This memo describes a search for the biaxial strain in the (100) plane at which MnCo4Ni3 (P-4m2) has an in-plane stress of 1.86 GPa, with a tolerance of 0.20 GPa. The calculations use PET-OMat-S in UPET 0.3.1. Calculations are available only at the following settings: -1.6, -0.8, +0.8 and +1.6 %.

The first run, at −1.6 %, gives −3.59 GPa. At this stage the result is too low. It is known that more stretching needs more tensile stress. The search therefore moves to +0.8 %, where the value is 1.42 GPa.

The last step went in the right direction but not far enough. The next run, at +1.6 %, gives 2.60 GPa. No setting is found. The target of 1.86 GPa falls between the results of +0.8 % and +1.6 %, which are adjacent settings, and neither is within the tolerance. The result for +0.8 %, 1.42 GPa, is the closer of the two. Linear interpolation gives about +1.10 % as the setting that would meet the target.